## Search over biaxial strain in the (001) plane for the minimum direct gap of TiO2 (I4_1/amd)

Target: a minimum direct gap of 2.75 eV for TiO2 (I4_1/amd), to within 0.01 eV. Variable: biaxial strain in the (001) plane. Calculations: r2SCAN, the unnamed code. Calculations are available only at 0, +1, +2 and +3 %.

Starting at +3 %, the value obtained is 2.71 eV.

Run 1 was placed at a boundary setting and returned a value below the target. All remaining candidates lie on one side of it. The next run, at +1 %, returned 2.81 eV.

A straight line through the last two results puts the target near +2.2 %. At +2 %, the nearest setting available, the value is 2.75 eV.

This meets the target within the tolerance. No further runs were made.